**Selecting from crystals of four elements by density**

Using CP2K with rev-vdW-DF2, we go through 12 crystals of four elements, one at a time, to find a density of 5.854 g/cm³ within 0.300 g/cm³.

Here are the candidates together with their known mean atomic mass.

```
candidate,structure,mean atomic mass (u)
ZrMoTeS3,P3m1,68
NbReSe3S,P3m1,91
Ta3Nb2VN3,Cm,91
Y6ZnGaC2,Fm-3m,69
Si3GeSnC,Cm,48
Nb2TeSeS2,R3m,76
CaBiS2F,P4/nmm,66
CdGeAsP,R3m,73
HfSi4Ge2C3,R3m,47
TiTa2CN2,Amm2,75
Ge2BiSbTe5,R3m,124
LiGeBO4,I-4,22
```

Earlier results for crystals of four elements show that those with a higher mean atomic mass mostly have a higher density. We use this to guide the choice. First up is HfSi4Ge2C3. Its density is 5.315 g/cm³. The value falls short, so we look for a higher mean atomic mass. Si3GeSnC has 48 u and gives 4.092 g/cm³. The result for Si3GeSnC moved away from the target, against the rule of thumb, so the mean atomic mass is not all that counts. The search goes on. With the result below the target, the next choice is CaBiS2F, which has a higher mean atomic mass of 66 u. Its result is 5.029 g/cm³. A straight line through the last two results puts the target at a mean atomic mass of about 82 u. Of the crystals left, Nb2TeSeS2 comes nearest, at 76 u, and gives 5.779 g/cm³. That meets the target of 5.854 g/cm³, and this crystal is the one we were after.